The strain along [0001] under uniaxial stress at which the band gap of Si5SnC6 (R3) reaches 2.96 eV, within 0.01 eV, is sought by calculations with GFN1-xTB in tblite. Only the settings -3, -2, -1 and 0 % are available for runs.

The first run, at 0 %, gives 2.82 eV.

-1 % was chosen next and gave 2.90 eV. It was selected because the first run, made at an extreme setting, gave a value that was too low, which leaves only the settings on one side.

A straight line through the last two runs reaches the target at about -1.8 %. The nearest available setting, -2 %, gives 2.94 eV.

The direction of the last step was correct, though not sufficient. At -3 %, further along, 2.96 eV is obtained.

The target of 2.96 eV is thereby met within the tolerance. No further runs are needed.

All runs described above are listed below in the order in which they were made.

```
strain (%),band gap (eV)
0,2.82
-1,2.90
-2,2.94
-3,2.96
```